Finding the pressure that gives Pt2Si (P6_3/mmc) its target lattice parameter c

We want the pressure at which the lattice parameter c of Pt2Si (P6_3/mmc) comes to 5.9244 Å, give or take 0.0200 Å. Calculations with PET-OMat-S in UPET should tell us. Keep in mind that the calculations can only be done at 0, 4, 8, 12 and 16 GPa.

At 0 GPa, the first result is 6.3203 Å.
So far the result is too high. We know that pressure usually shortens the lattice parameters, so that points to 8 GPa as the next setting. It gives 6.1042 Å.
From the last two runs, a linear estimate lands at about 14.7 GPa. The closest setting we can use is 16 GPa. Result: 5.9173 Å.
That is inside the tolerance, so the search stops here after three runs.